Search among crystals that contain iridium for a crystal with the wanted Fermi velocity

This search looks for a crystal with a Fermi velocity of 2.56 ×10⁵ m/s, within 0.06 ×10⁵ m/s, among 8 crystals that contain iridium. Each candidate in turn gets a WC calculation in FLEUR. A relaxation with PBE precedes these calculations and supplies the crystal structures.

Below, each candidate appears with its known mean atomic mass.

```json
[
  {"candidate": "Co2NiIr", "structure": "P4/mmm", "mean atomic mass (u)": 92.19},
  {"candidate": "CoIr2Ru", "structure": "C2/m", "mean atomic mass (u)": 136.11},
  {"candidate": "InIr", "structure": "CsCl type", "mean atomic mass (u)": 153.52},
  {"candidate": "AlIr", "structure": "CsCl type", "mean atomic mass (u)": 109.60},
  {"candidate": "NiCuIr", "structure": "Fmm2", "mean atomic mass (u)": 104.82},
  {"candidate": "NiCuIr2", "structure": "I4/mmm", "mean atomic mass (u)": 126.67},
  {"candidate": "NiIrRu2", "structure": "P-6m2", "mean atomic mass (u)": 113.26},
  {"candidate": "TiAl2Ir", "structure": "I4/mmm", "mean atomic mass (u)": 73.51}
]
```

For crystals that contain iridium, earlier results indicate that the mean atomic mass and the Fermi velocity mostly rise together. The search therefore picks candidates by their mean atomic mass.

1. We start with NiCuIr, which gives 2.76 ×10⁵ m/s.
2. Since the value is too high, the next choice is Co2NiIr, with a lower mean atomic mass of 92.19 u. The calculation returns 2.58 ×10⁵ m/s.

With this result, the crystal matches the target, and the search finishes.